The task is to find the share of W replaced by Ta at which W (bcc) has a density of 18.66 g/cm³, within 0.10 g/cm³. Each trial is a PBEsol calculation in GPAW 26.7.0. We are restricted to the settings 0, 25, 50, 75 and 100 %, since runs are possible at these and at no others.

At 25 % the calculation gives 18.91 g/cm³. Since the result is too high and its trend is not yet known, a second calculation is carried out at 0 %, giving 19.45 g/cm³. The direction was wrong, so 75 %, on the opposite side, comes next, giving 17.66 g/cm³. With the target bracketed by 25 % and 75 %, the next trial is at 50 %, which returns 18.32 g/cm³. The target of 18.66 g/cm³ lies between the results for 25 % and 50 %, which are neighbouring settings, but neither result is within the tolerance. The closer of the two is 25 %, with 18.91 g/cm³. A straight line between the two results reaches the target at about 36 %.